To find which of 10 crystals that contain scandium has an effective hole mass of 1.374 mₑ within 0.100 mₑ, candidates are calculated singly with PBE in Quantum ESPRESSO 7.5.

Below is the minimum direct gap of each candidate, taken from earlier calculations.

```
candidate   structure  minimum direct gap (eV)
ScTa2AlO8        Imm2                      2.8
Sc4InB2N7          Cm                      0.9
ScNbO4          P-4m2                      2.1
YSc2Al2N5          Cm                      1.5
ScAlGaN3         Imm2                      2.1
MgSc6HfO12         C2                      4.1
Sc2Al2InN5       R-3m                      1.7
Sc4AlInN6          C2                      1.8
ScInN2           Pmmn                      1.9
Sc2AsPO8        I-4m2                      3.9
```

For crystals that contain scandium, earlier results link the minimum direct gap to the effective hole mass: where the minimum direct gap is larger, the effective hole mass is mostly larger. The choice of candidates follows this.

The search starts with Sc4AlInN6, which gives 0.545 mₑ. The target lies above this value, so ScTa2AlO8, at a larger minimum direct gap of 2.8 eV, is calculated next: 2.124 mₑ. Too high, so the search moves to a smaller minimum direct gap. ScNbO4, with 2.1 eV, gives 1.431 mₑ. This is the crystal that was looked for, and the search ends.